The aim is to determine the pressure for which CuAu (P4/mmm) attains a lattice parameter c of 3.4984 Å, within a tolerance of 0.0030 Å. The calculations are carried out in UPET with PET-OMat-S. Calculations are available only at the following settings: 0, 1.5, 3, 4.5 and 6 GPa.

A first calculation at 0 GPa returns 3.5352 Å. So far the result is too high. It is known that pressure usually shortens the lattice parameters. The search therefore moves to 1.5 GPa, which yields 3.5216 Å. A linear estimate based on the last two results places the target near 4.1 GPa. The closest setting that can be used is 4.5 GPa, and it yields 3.4968 Å. The deviation from the target is within the tolerance, and the search stops here.